### A worked search: density of states near the Fermi level across films that contain molybdenum

The task is to find which of 12 films that contain molybdenum has a density of states near the Fermi level of 0.49 states/eV per atom, within 0.02 states/eV per atom. We shall calculate the density of states near the Fermi level with r2SCAN in the unnamed code, taking one candidate after another. Earlier calculations provide the following values of the mean nearest-neighbour distance for the candidates.

```
candidate	crystal structure	film	mean nearest-neighbour distance (Å)
Ti3Ta2Mo5(010)	–	12 Å, Ta at the surface	2.6804
Fe3Co5Mo2(110)	–	10 Å, Mo at the surface	2.4031
TaMoN(110)	P4/nmm	4.3 Å	2.1547
Ru3Mo(0001)	P6_3/mmc	12.9 Å	2.5805
MoC(11-20)	WC type	7.3 Å	2.1118
MoN(11-20)	WC type	10.0 Å	2.1296
WMo8(101)	I4/mmm	8.9 Å	2.6137
VMo4Si2Ge(101)	I4/mcm	8.6 Å	2.5198
TaMo3N4(10-10)	P-3m1	7.4 Å	2.1225
W2MoSi6(001)	C2/m	17.9 Å	2.5506
CoMo2S4(100)	C2/m	11.3 Å	2.2731
Ti3MoSi2C6(100)	C2	4.8 Å	1.8643
```

Earlier results for films that contain molybdenum show that those with a larger mean nearest-neighbour distance mostly have a higher density of states near the Fermi level. We use this to guide our choice.

We start with WMo8(101), whose density of states near the Fermi level comes out as 0.82 states/eV per atom.

We are above the target, so we go to CoMo2S4(100), whose mean nearest-neighbour distance is smaller at 2.2731 Å. This gives 0.52 states/eV per atom.

Fitting a straight line to the last two results, we expect the target near a mean nearest-neighbour distance of 2.2390 Å. We try TaMoN(110), the nearest remaining candidate at 2.1547 Å, and get 0.49 states/eV per atom.

This lies within the tolerance, so we have found our crystal after three runs.